Which biaxial strain in the (0001) plane gives ZnO (wurtzite) a volume per atom of 11.891 Å³, within 0.020 Å³? Runs with PBE in SIESTA 5.4.2 settle it. No setting other than -2.4, -1.6, -0.8 and 0 % can be run.

At 0 %, the first result is 12.205 Å³. The current result is too high. Because stretching a crystal usually gives it more volume, the step goes to −0.8 %. It gives 12.103 Å³.

A straight line through the last two runs reaches the target near −2.46 %. The nearest available setting is −2.4 %, which gives 11.904 Å³. The result is close enough to 11.891 Å³, and the search ends here.